Screening crystals of space group P4/mmm that contain oxygen by band gap

We look for the crystal among 8 crystals of space group P4/mmm that contain oxygen whose band gap is 3.5 eV, within 0.1 eV, and calculate the band gap of one candidate at a time with r2SCAN in the unnamed code. The table below collects the formation energy of every candidate, taken from earlier calculations.

\begin{tabular}{lr}
\hline
candidate & formation energy (eV/atom) \\
\hline
Mg5ZnO6 & -2.7327 \\
Ba2GaSbO6 & -2.3869 \\
InBi2BrO4 & -1.4740 \\
Sr2HfPbO6 & -2.7169 \\
Sr2TiPbO6 & -2.6013 \\
Ba4Zr3SnO12 & -3.3203 \\
Sr2ZrPbO6 & -2.6890 \\
LiHf2BiO6 & -2.6880 \\
\hline
\end{tabular}

For crystals of space group P4/mmm that contain oxygen, earlier results link a higher formation energy to a smaller band gap in most cases, and the search relies on this link.

1. First in line is Sr2TiPbO6, with a calculated band gap of 0.7 eV.
2. Too low, so we pick a crystal with a lower formation energy. The choice is Ba4Zr3SnO12, at −3.3203 eV/atom, which gives 3.5 eV.

This crystal fits the target of 3.5 eV, and the search concludes after two runs in total.